Calculations with PBEsol in CP2K, done one candidate at a time, were used to find which of 9 crystals that contain indium has an effective electron mass of 0.31 mₑ, within 0.02 mₑ. All calculations use structures relaxed previously with r2SCAN. The band gap of each candidate is known from earlier calculations:

| candidate | band gap (eV) |
|---|---|
| InPO4 (P3_121) | 3.1 |
| Sc2AlInO6 (R3) | 3.8 |
| Cs2InAgCl4F2 (I4/mmm) | 1.2 |
| AlGa2In3P6 (Pm) | 1.0 |
| Sc4InN5 (Immm) | 0.5 |
| AlGa2In2P5 (Cm) | 1.2 |
| ScAlIn2O6 (R3) | 2.5 |
| In4Te5S (Cm) | 0.4 |
| Al2In3P5 (R3m) | 1.1 |

Among crystals that contain indium, a larger band gap has mostly gone with a larger effective electron mass in earlier results, so the search uses that. AlGa2In2P5 first: 0.10 mₑ. Below target, so the next candidate has a larger band gap: ScAlIn2O6 at 2.5 eV. It gives 0.32 mₑ. That is close enough to 0.31 mₑ to be within the tolerance, so this crystal is the one sought.